Target: a lattice parameter a of 5.7742 Å for InP (zinc blende), within 0.0070 Å, to be reached by adjusting the pressure. Runs use PET-OMAD-S in UPET. The settings open to us are limited to 0, 2, 4 and 6 GPa.

At 0 GPa the result is 5.8808 Å. Next run: 4 GPa, chosen because the value is too high and pressure usually shortens the lattice parameters. It gives 5.7745 Å. Target reached within the tolerance after two runs, so no further runs are needed.